Target: a minimum direct gap of 1.483 eV for Sc3InN4 (R-3m), within 0.008 eV. Setting varied: strain along [0001] under uniaxial stress. Method: PBEsol in VASP. The data set covers 0, +0.8, +1.6 and +2.4 % and no other settings.

The search begins at 0 %, with a result of 1.580 eV. The first run used a setting at one end of the range. Its result was too high. Only settings on one side are left. The next run uses +1.6 % and gives 1.501 eV. The last step went the right way but not far enough. The next run is at +2.4 %, further on. It gives 1.461 eV. No setting meets the target. +1.6 % and +2.4 % are neighbours, and the target of 1.483 eV lies between their results. Neither result is within the tolerance. The closest is +1.6 %, with 1.501 eV. A straight line between the two results reaches 1.483 eV at about +1.96 %.